Maximum zone-centre phonon frequency without LO shift across crystals that contain aluminium

There are 12 crystals that contain aluminium to choose from. We want one whose maximum zone-centre phonon frequency without LO shift is 440.9 cm⁻¹, to within 10.0 cm⁻¹. The maximum zone-centre phonon frequency without LO shift is calculated for each candidate in turn, with UPET at the PET-OMAD-S+D3(BJ) level. The table below gives the known mean atomic mass of each candidate.

\begin{tabular}{lr}
\hline
candidate & mean atomic mass (u) \\
\hline
AlInP2 (P-4m2) & 51 \\
Al4In3As4P3 (R3m) & 60 \\
AlIn4As5 (R3m) & 86 \\
Al2GaIn2As5 (R3m) & 73 \\
AlIn4Sb3As2 (R3m) & 100 \\
GaAlSb2 (P-4m2) & 85 \\
YScAlN3 (Imm2) & 34 \\
Sc2AlIn2N5 (R3m) & 42 \\
AlGa2InAs4 (P-4m2) & 73 \\
Sc5Al2N7 (R-3m) & 27 \\
AlGaIn4As6 (P3m1) & 84 \\
YAl2InN4 (R3m) & 39 \\
\hline
\end{tabular}

Among crystals that contain aluminium, a higher mean atomic mass mostly goes with a lower maximum zone-centre phonon frequency without LO shift. This comes from earlier results. It helps us pick the next candidate.

First up is AlIn4Sb3As2, with a maximum zone-centre phonon frequency without LO shift of 319.3 cm⁻¹.

Below target. The next choice is AlGaIn4As6, with a lower mean atomic mass of 84 u. Its result is 355.0 cm⁻¹.

From a linear estimate, the target sits at a mean atomic mass of about 46 u. Sc2AlIn2N5 (42 u) is the closest candidate left. We get 677.5 cm⁻¹.

Too high. We move to a higher mean atomic mass and try AlGa2InAs4 (73 u). The result is 371.8 cm⁻¹.

A straight line through the last two results puts the target at a mean atomic mass of about 66 u. Of the remaining candidates, Al4In3As4P3 comes nearest (60 u). It gives 390.8 cm⁻¹.

Too low. We move to a lower mean atomic mass and try AlInP2 (51 u). The result is 426.4 cm⁻¹.

Result: no match found. The search rule and the data so far put the mean atomic mass of the wanted crystal between 42 u and 51 u. Every remaining candidate falls outside that range. Closest result: AlInP2, 426.4 cm⁻¹.